### Finding the pressure at which Ta2O5 (I4/mmm) reaches the wanted mean nearest-neighbour distance

Goal: the pressure at which the mean nearest-neighbour distance of Ta2O5 (I4/mmm) reaches 1.888 Å, within 0.002 Å. Calculations with PBEsol in VASP answer this. Only the settings 0, 2.5, 5 and 10 GPa are available for runs.

We start at 0 GPa and obtain 1.909 Å. The value so far is too high. Since pressure usually brings the atoms closer together, the next run used 2.5 GPa, which gave 1.899 Å. The last two runs, joined by a straight line, point to about 5.3 GPa. The nearest setting available is 5 GPa, which gives 1.889 Å. That lies within tolerance of the target of 1.888 Å. The search ends after three runs.

The table lists every run above in the order it was made.

| pressure (GPa) | mean nearest-neighbour distance (Å) |
|---|---|
| 0 | 1.909 |
| 2.5 | 1.899 |
| 5 | 1.889 |